This section looks for a mean nearest-neighbour distance of 2.45 Å, within 0.01 Å, among 14 crystals that contain tungsten. We compute the mean nearest-neighbour distance of each candidate separately, with GFN1-xTB in tblite 0.8.0.

Each candidate is listed below with its known mean atomic mass.

| candidate | structure | mean atomic mass (u) |
|---|---|---|
| NbW3SeS7 | Pm | 78.98 |
| WMoSe2S2 | P-6m2 | 83.64 |
| TiWMo2Se8 | P-6m2 | 87.95 |
| W3MoSe3S5 | Cm | 87.06 |
| WMoSe3S | Cm | 91.46 |
| WS2 | P6_3/mmc | 82.65 |
| W4SeS7 | Pm | 86.56 |
| W2SeS3 | Pm | 90.47 |
| NbW3S8 | P6_3/mmc | 75.08 |
| NbWMo2Se8 | Pmm2 | 91.70 |
| WSeS | Cm | 98.29 |
| ZnW6SiSe6 | P-6 | 119.31 |
| WMoSe4 | P-6m2 | 99.28 |
| WMoSe4 | Pmmn | 99.28 |

Among crystals that contain tungsten, earlier results link a higher mean atomic mass to a larger mean nearest-neighbour distance in most cases. This guides the search.

The search begins with WS2, which gives a mean nearest-neighbour distance of 2.42 Å. Too low. The next candidate should have a higher mean atomic mass. W3MoSe3S5, at 87.06 u, gives 2.45 Å. This is the crystal that was looked for. The search took two runs.